## Screening of films with (010) faces that contain oxygen for a chosen band gap

Among 17 films with (010) faces that contain oxygen, one with a band gap of 3.7 eV to within 0.2 eV was sought. Candidates were calculated one at a time with r2SCAN in the unnamed code.

Listed below is the mean nearest-neighbour distance for each candidate, as known from earlier calculations.

| candidate | crystal structure | film | mean nearest-neighbour distance (Å) |
|---|---|---|---|
| Nb2Cu3O8(010) | P-1 | 4.8 Å | 1.8589 |
| NbWO4(010) | Cmmm | 3.5 Å | 1.9556 |
| Mg4ZnO5(010) | Immm | 8.4 Å | 2.0937 |
| SrSO3(010) | P2_1/m | 15.7 Å | 1.7377 |
| NiWO4(010) | P2/c | 11.2 Å | 1.8406 |
| Ti3Nb3S2O10(010) | – | 10 Å, S at the surface | 1.9839 |
| TaAlO4(010) | Pbcn | 5.6 Å | 1.7963 |
| HfO2(010) | P2_1/c | 10.4 Å | 2.0258 |
| ThTi2O6(010) | C2/m | 3.8 Å | 1.8579 |
| TiIrO4(010) | Cmmm | 9.7 Å | 1.9266 |
| Ga2O3(010) | Pbcn | 5.0 Å | 1.8734 |
| PbSO3(010) | P2_1/m | 5.3 Å | 1.6953 |
| HfSiO4(010) | Cmmm | 6.5 Å | 1.8153 |
| ScTaO4(010) | P2/c | 11.3 Å | 1.9296 |
| TaVO5(010) | P2_1/m | 5.6 Å | 1.7598 |
| ScIn2Cu3O6(010) | C2/m | 9.8 Å | 1.8912 |
| SiO2(010) | Pna2_1 | 17.8 Å | 1.5969 |

The choice of candidates was guided by earlier results for films with (010) faces that contain oxygen, in which those with a larger mean nearest-neighbour distance mostly show a smaller band gap.

The search opens with TaVO5(010), whose band gap comes out at 2.4 eV. Since the value is below the target, the next choice is PbSO3(010), whose mean nearest-neighbour distance is smaller at 1.6953 Å. The result is 3.8 eV. This crystal is therefore the one sought, and the search ends here.